Which of 14 films that contain tellurium has an ionisation energy of 4.715 eV, to within 0.050 eV? To find out, the ionisation energy is calculated for one candidate at a time with r2SCAN in VASP. Each structure had first been relaxed with PBE, a separate method from that used for the calculations themselves.

Here are the candidates alongside their band gap, as found in earlier calculations.

| candidate | crystal structure | film | band gap (eV) |
|---|---|---|---|
| Cd2TeS(11-20) | – | 8 Å, Te at the surface | 2.239 |
| Mg5Te2S3(100) | I-4m2 | 8.6 Å | 2.680 |
| ZnTe(11-20) | wurtzite | 10.9 Å | 2.349 |
| Cd3Hg2Te4Se(100) | I-4m2 | 7.0 Å | 1.258 |
| Pb5TeS4(010) | C2/m | 4.3 Å | 1.887 |
| Pb3TeSe2(100) | Immm | 12.8 Å | 1.323 |
| Zn4TeS3(10-10) | – | 13 Å, Te at the surface | 1.159 |
| Si7Te2S12(110) | – | 14 Å, Te at the surface | 1.902 |
| Sn3Te2Se(11-20) | P-3m1 | 8.9 Å | 0.788 |
| AgInTe2(100) | P-42_1m | 14.7 Å | 1.121 |
| Pd2TeSe3(100) | P2_1 | 6.1 Å | 0.875 |
| Zn2Hg3Te4Se(010) | Cm | 9.0 Å | 1.173 |
| AgSbTe2(11-20) | R-3m | 8.7 Å | 0.414 |
| LiInTe2(110) | I-42d | 9.2 Å | 2.031 |

Earlier results for films that contain tellurium show that those with a larger band gap mostly have a higher ionisation energy as well, which helps to guide the choice.

The first candidate is LiInTe2(110), with an ionisation energy of 5.863 eV. Since the value is above the target, a crystal with a smaller band gap comes next. AgSbTe2(11-20), whose band gap is 0.414 eV, yields 4.387 eV. Joining the last two results with a straight line gives a band gap of about 0.773 eV for the target, and among the remaining crystals Sn3Te2Se(11-20) (0.788 eV) lies nearest. Its result is 4.721 eV. With that result, the search has found its crystal, after three runs.